Question: which strain along [001] under uniaxial stress gives Ce2Al2SiGe (Imm2) a volume per atom of 21.90 Å³, to within 0.02 Å³? Runs with GPAW 26.7.0 at the PBE level settle it. The possible settings are -2, -1, 0, +1 and +2 %, and no others.

Starting at +2 %, we obtain 22.13 Å³. With the value too high and given that stretching a crystal usually gives it more volume, the search continues at 0 %: 21.98 Å³. A linear estimate from the last two runs puts the target at about -1.1 %, so we run the closest setting, -1 %, and get 21.90 Å³. The result is within tolerance, which ends the search after three runs.

All runs, in the order made:

```
strain (%),volume per atom (Å³)
2,22.13
0,21.98
-1,21.90
```